How the maximum zone-centre phonon frequency without LO shift of SiO2 (P4_2/mnm) responds to strain along [001] under uniaxial stress

This search looks for the strain along [001] under uniaxial stress that brings the maximum zone-centre phonon frequency without LO shift of SiO2 (P4_2/mnm) to 902.25 cm⁻¹. A deviation of up to 0.40 cm⁻¹ is accepted. All runs use PBE in VASP. Runs were possible only at the settings -1, 0, +1 and +2 %.

The first run, at 0 %, gives 905.06 cm⁻¹.

The result is above the target. With only one point, the direction is unknown. A run at -1 % gives 907.83 cm⁻¹.

Fitting a straight line to the last two runs points to about +1.0 %. We take +1 % as the nearest option. The result is 902.43 cm⁻¹.

This value meets the target of 902.25 cm⁻¹ within the tolerance. The search is complete.